**Crystals that contain nitrogen screened for a given density**

The question was which of 8 crystals that contain nitrogen would give a density of 6.955 g/cm³, with a tolerance of 0.100 g/cm³. Candidates were calculated one after the other with PBEsol in the unnamed code. The known mean atomic mass of each candidate is given below.

\begin{tabular}{lrr}
\hline
candidate & structure & mean atomic mass (u) \\
\hline
TaMo2C2N & P-3m1 & 68.48 \\
VN & rock salt & 32.47 \\
Zr2TiNbN4 & P4/mmm & 47.41 \\
Sc3AlN & Pm-3m & 35.17 \\
B2SbN3 & Cmc2\_1 & 30.90 \\
TiMoN2 & P312 & 42.96 \\
Y3AlN4 & Pm & 43.72 \\
Al3InN4 & Cm & 31.47 \\
\hline
\end{tabular}

The choice of the next candidate followed earlier results for crystals that contain nitrogen, in which a higher mean atomic mass was mostly accompanied by a higher density.

The search began with Sc3AlN. Its density was calculated as 3.497 g/cm³.

The value fell short of the target, so the search turned to a crystal with a higher mean atomic mass, Zr2TiNbN4 at 47.41 u. The result was 7.213 g/cm³.

A linear estimate based on the last two results gave a mean atomic mass of about 46.56 u. Y3AlN4, with 43.72 u, came nearest of the candidates left and gave 4.727 g/cm³.

After three runs, the search was stopped. The results and the search rule placed the mean atomic mass of the wanted crystal between 43.72 u and 47.41 u, and no remaining candidate had a value there. Of the crystals computed, Zr2TiNbN4 came closest, with 7.213 g/cm³ against the target of 6.955 g/cm³.